A density of 7.4 g/cm³ is wanted, within 0.1 g/cm³. The candidates are 10 crystals that contain lanthanum. Each is calculated in turn, with MACE-MPA-0 in MACE 0.3.16. The candidates are listed below, with their known mean atomic mass.

\begin{tabular}{lrr}
\hline
candidate & structure & mean atomic mass (u) \\
\hline
LaAl2AsO6 & R32 & 36.4 \\
La2ScRuO6 & Fm-3m & 52.0 \\
La2AlGaO6 & P4/mcc & 47.1 \\
NaLaHfTiO6 & F-43m & 48.4 \\
La10Si3Ge3 & P-62m & 105.7 \\
LaTaGe2O6 & P4/mmm & 56.1 \\
LaMgBiSb & P4/nmm & 123.5 \\
La2AgAu4Sn & R-3m & 161.5 \\
SrLaTi2O6 & I-42m & 41.8 \\
NaLaHf2O6 & Fm-3m & 61.5 \\
\hline
\end{tabular}

For crystals that contain lanthanum, earlier results indicate that mean atomic mass and density mostly rise together. The candidates are chosen with this in mind.

The first choice is La2ScRuO6, with a result of 6.6 g/cm³.

Too low a value is found. Next comes NaLaHf2O6, whose mean atomic mass is higher, at 61.5 u. The result is 7.4 g/cm³.

The target of 7.4 g/cm³ is met by this crystal. The search stops here.